# Pressure required for a target lattice parameter c in SrSc2NbO6 (R32)

The pressure that brings the lattice parameter c of SrSc2NbO6 (R32) to 13.5750 Å ± 0.0200 Å is sought, using PBEsol in the unnamed code. The answer must come from runs at 0, 1.5, 3, 4.5 and 6 GPa, since these are the only settings that can be computed.

At 0 GPa, the result is 13.6762 Å. Pressure usually shortens the lattice parameters. As the value is too high, 1.5 GPa is the next setting to try. It gives 13.5817 Å. With this result inside the tolerance, the search ends. It took two runs.